Calculations at the r2SCANh level with the unnamed plane-wave code were used to find the strain along [11-20] under uniaxial stress for which the band gap of LiNbO2 (P6_3/mmc) equals 2.253 eV to within 0.010 eV. The crystal structures had been relaxed beforehand with r2SCAN. No runs are possible at settings other than -3, -2, -1 and 0 %.

The search was started at 0 %, where 2.388 eV was found. The first run sat at the edge of the available settings and exceeded the target. The search therefore moved inward to −2 %, where the result was 2.252 eV. This result agrees with the target within the tolerance, so that no further runs were required.